### Search among films that contain zinc for a target ionisation energy

Target: ionisation energy of 5.220 eV (tolerance 0.040 eV). Candidates: 14 films that contain zinc. Method: PBE, GPAW 26.7.0, one candidate per run.

Values of the band gap, known from earlier calculations, are:

```
candidate,crystal structure,film,band gap (eV)
Zn2TeS(11-20),R3m,6.2 Å,1.88
ZnCd2TeSe2(11-20),P3m1,4.4 Å,1.97
Zn4Te2SeS(010),Cm,8.3 Å,1.88
ZnSiBi2(11-20),R3m,4.5 Å,0.46
ZnO(001),rock salt,8.7 Å,0.71
Zn2Hg2SeS3(11-20),P3m1,6.1 Å,1.65
MgZnTe2(11-20),P3m1,6.7 Å,2.34
ZnP2(001),P2_1/c,3.7 Å,0.88
Mg2ZnTe2S(11-20),P3m1,8.7 Å,1.96
Na2ZnGeO4(010),C2/m,7.6 Å,1.32
Mg2ZnCdO4(11-20),P3m1,8.4 Å,1.59
Zn3Te2S(100),I-4m2,6.3 Å,1.38
ZnCdTe2(11-20),R3m,9.0 Å,1.52
ZnSiN2(11-20),R-3m,5.7 Å,1.08
```

Among films that contain zinc, a larger band gap has mostly gone with a higher ionisation energy in earlier results, and the search uses this.

First calculated: MgZnTe2(11-20), with an ionisation energy of 5.632 eV. Above target. A candidate with a smaller band gap is taken: Zn4Te2SeS(010), band gap = 1.88 eV, giving 5.522 eV. Linear estimate from the last two results: band gap ≈ 0.62 eV. Nearest remaining candidate: ZnO(001) (0.71 eV), result 5.216 eV. The crystal sought has been found, after three runs.